Choice of a crystal with a prescribed transverse speed of sound from crystals of three elements

Among 15 crystals of three elements, one with a transverse speed of sound of 3.66 km/s, within 0.09 km/s, was sought by calculating candidates in sequence with VASP and PBE. The table below lists the volume per atom of each candidate, taken from earlier calculations.

<table>
<tr><th>candidate</th><th>volume per atom (Å³)</th></tr>
<tr><td>LiZnAs (half-Heusler)</td><td>17.8</td></tr>
<tr><td>Tl2WCl6 (Fm-3m)</td><td>28.2</td></tr>
<tr><td>MgSnSe2 (P4/mmm)</td><td>24.8</td></tr>
<tr><td>ZnHgS2 (P3m1)</td><td>23.4</td></tr>
<tr><td>ZnHg2Te3 (Imm2)</td><td>34.2</td></tr>
<tr><td>NaInS (P4/mmm)</td><td>27.9</td></tr>
<tr><td>CsHgCl3 (cubic perovskite)</td><td>31.5</td></tr>
<tr><td>ZrCoP2 (P4/nmm)</td><td>14.4</td></tr>
<tr><td>Lu2InN3 (Immm)</td><td>13.3</td></tr>
<tr><td>Cd3TeSe2 (P-3m1)</td><td>25.3</td></tr>
<tr><td>Ti2GeO6 (C2)</td><td>18.2</td></tr>
<tr><td>ZnCd2Te3 (P3m1)</td><td>34.0</td></tr>
<tr><td>Sc3GaN4 (P4/mmm)</td><td>11.2</td></tr>
<tr><td>HfWO4 (P2_1)</td><td>11.1</td></tr>
<tr><td>Cu4SeS (Amm2)</td><td>17.8</td></tr>
</table>

The choice was guided by earlier results for crystals of three elements, in which a larger volume per atom mostly came with a lower transverse speed of sound.

I began with NaInS, which gave 2.00 km/s. As the result was below the target, the next candidate needed a smaller volume per atom. ZrCoP2, with 14.4 Å³, gave 3.72 km/s. This crystal is the one that was sought, and the search ended after two runs.